Calculations with r2SCAN in VASP are used, one candidate at a time, to find which of 14 crystals of four elements has an effective electron mass of 0.19 mₑ to within 0.03 mₑ. Earlier calculations give the band gap of each candidate, as listed below.

```
candidate     structure  band gap (eV)
AlInB2P4           Amm2           0.66
LaYSc2O6         P4/mmm           3.04
Li4Nb4SO7            Cm           1.61
CdPbTeS             R3m           0.54
LaLuSc2O6         P-3m1           3.54
AlAuSeS              Cc           1.88
Zn2GaAgS4          Aem2           1.22
ZrHfSN2              Cm           1.28
Sr2ZrHfO6        P2_1/c           4.41
Cs2NaBiI6         Fm-3m           2.55
Al3Ga3Sb2As4         Cm           1.04
Zn3CdTe3Se          R3m           1.35
ScAl2Ga3N6           Cm           3.22
SrHf2SnO6        P4/mmm           3.47
```

Earlier results for crystals of four elements show that those with a larger band gap mostly have a larger effective electron mass. This guides the choice among the candidates.

With AlInB2P4 as the first candidate, the result is 0.51 mₑ.

Since the value is too high, a crystal with a smaller band gap is chosen next. This is CdPbTeS, with 0.54 eV, and it gives 0.20 mₑ.

With this result inside the tolerance, the search among crystals ends after two runs.